We wanted to find the share of Be replaced by Ru at which TiBe (CsCl type) had a mean nearest-neighbour distance of 2.535 Å, give or take 0.010 Å. For that we ran PET-OMAD-S in UPET 0.3.1. Only the settings 0, 25, 50, 75 and 100 % are admissible for the calculations.

We started at 75 % and got 2.620 Å.

The value so far was too high. One point could not tell us the direction, so a second run at 100 % was needed, and it gave 2.636 Å.

That step went the wrong way, so we crossed to the other side and ran at 25 %. It gave 2.566 Å.

We were moving the right way without getting there yet, so we pushed on to 0 % and got 2.517 Å.

So the search ended without a setting that hit 2.535 Å. The results for 0 % and 25 % sat on either side of it, and no setting lay between those two. Neither was within the tolerance. The nearer was 0 %, giving 2.517 Å. By linear interpolation the target would have been reached at about 9 %.